**Finding the biaxial strain in the (010) plane at which Ta2GeTe (Imm2) reaches a target volume per atom**

Using PBEsol in VASP, we search for the biaxial strain in the (010) plane at which the volume per atom of Ta2GeTe (Imm2) equals 18.7 Å³ to within 0.1 Å³. We should keep in mind that runs are possible only at -3, -1.5, 0, +1.5 and +3 %.

We begin at 0 %, where the calculation yields 19.0 Å³.

So far the result is too high. Physics tells us that stretching a crystal usually gives it more volume, and following that hint we move to -3 %, where the value comes out at 18.4 Å³.

Fitting a straight line to the last two points, we expect the target at about -1.5 %, so the next run is at -1.5 %, the nearest available setting. It yields 18.7 Å³.

Since this is within the tolerance of the target, the search ends at this point.